Question: which of 10 films that contain silver has an ionisation energy of 5.864 eV, within 0.050 eV? The ionisation energy is calculated with HSE06 in the unnamed plane-wave code, one candidate at a time.

The table below gives the mean nearest-neighbour distance of every candidate. These values come from earlier calculations.

\begin{tabular}{lrrr}
\hline
candidate & crystal structure & film & mean nearest-neighbour distance (Å) \\
\hline
SrAgBiSe3(010) & P2\_1/m & 4.2 Å & 2.70 \\
InCdAgSe3(010) & Cm & 8.5 Å & 2.57 \\
AlAgO2(10-10) & P6\_3/mmc & 12.5 Å & 1.94 \\
AgSbS(100) & Pnma & 6.2 Å & 2.43 \\
Ag2SeO4(001) & Fddd & 9.4 Å & 1.85 \\
BeAg2SnS4(100) & I-4 & 8.4 Å & 2.21 \\
CdAg2SiS4(100) & I-42m & 13.8 Å & 2.26 \\
Ag2SiTe3(010) & Cmc2\_1 & 3.8 Å & 2.53 \\
In2CuAgTe2Se2(100) & C2 & 15.2 Å & 2.56 \\
Ag2GeTeS2(100) & Imm2 & 4.1 Å & 2.32 \\
\hline
\end{tabular}

For films that contain silver, earlier results indicate that the ionisation energy is mostly lower where the mean nearest-neighbour distance is larger. The search uses this to decide which candidate to try. First candidate: In2CuAgTe2Se2(100), with 5.476 eV. Below the target. A smaller mean nearest-neighbour distance is needed, so AgSbS(100) comes next, with 2.43 Å. Its result is 5.173 eV. The rule of thumb fails for AgSbS(100). Its result lies further from the target. Other things than the mean nearest-neighbour distance matter too. Search continues. BeAg2SnS4(100) follows, as its mean nearest-neighbour distance of 2.21 Å is smaller and the last result was too low. The result is 5.766 eV. Too low, so the search moves to a smaller mean nearest-neighbour distance. AlAgO2(10-10) has 1.94 Å and gives 5.868 eV. That matches 5.864 eV. Search done after four runs.